Calculations with rVV10 in the unnamed plane-wave code are used to identify the pressure that brings the effective electron mass of H2C5S2N2 (P2_1/c) to 3.39 mₑ, within 0.06 mₑ. The set of permitted settings comprises 0, 2, 4 and 6 GPa and nothing beyond these.

At 2 GPa, the first run produces a value of 2.74 mₑ. The value falls short of the target, but one run gives no indication of the direction to take. A second run at 4 GPa gives 2.44 mₑ. The value moved away from the target. The direction is therefore reversed, and a run at 0 GPa produces 3.43 mₑ. With this result the target of 3.39 mₑ is met within the tolerance, and the search is complete.